Finding the biaxial strain in the (0001) plane that gives CaMg2Bi2 (P-3m1) its target minimum direct gap

We want the biaxial strain in the (0001) plane at which the minimum direct gap of CaMg2Bi2 (P-3m1) comes to 0.63 eV, give or take 0.01 eV. Calculations with PBE in FLEUR MaX-R8.1 should tell us. We did not relax the structures in this step. That had already been done with PBEsol. For this study, runs are limited to -0.5, 0, +0.5 and +1 %, with nothing in between.

At 0 %, the first result is 0.57 eV. Too low so far. One run is not enough to know which way to go, so a second one at +1 % follows, giving 0.43 eV. The straight line through the two most recent runs hits the target around -0.43 %. At -0.5 %, the nearest available setting, we get 0.63 eV. That is inside the tolerance, so the search stops here after three runs.